# Minimum direct gap of BaCl2 (Pnma) as a function of biaxial strain in the (100) plane

The target is a minimum direct gap of 5.44 eV for BaCl2 (Pnma), with a tolerance of 0.01 eV. The setting varied is biaxial strain in the (100) plane, and each point is calculated with r2SCAN+rVV10 in VASP 6.6.1. All structures were taken from an earlier relaxation with PBEsol. The accessible settings are limited to -0.75, 0, +0.75 and +1.5 %.

The search begins at 0 %, with a result of 5.49 eV. The result is above the target. A run at -0.75 % shows which way to move, giving 5.44 eV. That matches the target of 5.44 eV within the tolerance, and the search stops here.